For Ge3N4 (Fd-3m), the share of Ge replaced by Si is varied until the formation energy comes to 0.064 eV/atom within 0.050 eV/atom. Method: PBE, program: VASP 6.6.1. Only the settings 0, 16.7, 50, 83.3 and 100 % are available for calculation.

The first run is made at 100 %. Result: −0.952 eV/atom. 50 % was chosen next, because the first run, made at one end of the range, had given a value that was too low and left settings on only one side. It gave −0.363 eV/atom. The linear estimate is about 14 %. Nearest setting: 16.7 %. Result: −0.102 eV/atom. The value moved toward the target without reaching it. At 0 %, further along, 0.066 eV/atom is obtained. This is within the tolerance, and the search ends.